Calculations with PBE in VASP serve to find the biaxial strain in the (0001) plane that brings the volume per atom of WMoN2 (P-3m1) to 9.964 Å³, to within 0.010 Å³. Calculations are available only at -1.5, -1, -0.5 and 0 %, so the answer must be chosen from these settings.

In the first run, at 0 %, the value obtained is 10.167 Å³.
Because stretching a crystal usually gives it more volume, a value that is too high calls for a move to −0.5 %. That setting gives 10.097 Å³.
A straight line through the two latest results gives about −1.45 % for the target. The nearest available setting, −1.5 %, yields 9.957 Å³.
The result is within the tolerance, which ends the search after three runs.